## Adjusting biaxial strain in its plane to reach a chosen band gap in ZrHfSeS3O2 (single layer)

I wanted to find the biaxial strain in its plane at which the band gap of ZrHfSeS3O2 (single layer) reaches 1.51 eV, within 0.03 eV, using PBE calculations in VASP. Only the settings -2, -1, 0, +1 and +2 % are open to me for calculations.

The first run, at 0 %, gave 1.22 eV. With the value too low and only one run done, I chose -1 % as a probe. It gave 1.06 eV.

A straight line through the last two runs reaches the target at about +1.8 %. The nearest available setting is +2 %, which gave 1.50 eV. The result lies within the tolerance of the target, so no further runs are needed.